A sequence of runs with PBEsol in VASP 6.6.1 is carried out to identify the biaxial strain in the (0001) plane at which the volume per atom of GaAlN2 (P3m1) equals 10.92 Å³ within 0.03 Å³. The settings considered here are restricted to -2, -1, 0, +1 and +2 %.

At -1 %, a value of 10.75 Å³ is obtained. It is known that stretching a crystal usually gives it more volume. With the current value too low, the calculation was therefore repeated at 0 %, which yielded 10.92 Å³. The result is therefore sufficiently close to the target of 10.92 Å³, and no further runs were needed.